Volume per atom among crystals of space group R-3m that contain selenium

We calculate the volume per atom of 11 crystals of space group R-3m that contain selenium one after the other with PET-OMat-S in UPET, until a value lies within 0.20 Å³ of 28.21 Å³.

The mean atomic mass of each candidate is already known and listed below.

| candidate | mean atomic mass (u) |
|---|---|
| Bi2Se3 | 131 |
| CdSnSeS | 86 |
| SnPb4Se5 | 134 |
| HgSnSe2 | 119 |
| NaCrSe2 | 58 |
| LiYSe2 | 63 |
| LiInSe2 | 70 |
| Ge5TeSe2S2 | 71 |
| NaYbSe2 | 88 |
| Ge5Se4S | 71 |
| HgPSe2 | 97 |

Earlier results show a trend for crystals of space group R-3m that contain selenium. Those whose mean atomic mass is higher mostly have a larger volume per atom, and this guides the selection.

For Ge5TeSe2S2, the first candidate, the volume per atom comes out at 22.46 Å³.

That is too low, so a crystal with a higher mean atomic mass comes next: Bi2Se3, with a mean atomic mass of 131 u. It gives 28.12 Å³.

With this result the crystal in question is found, after two runs.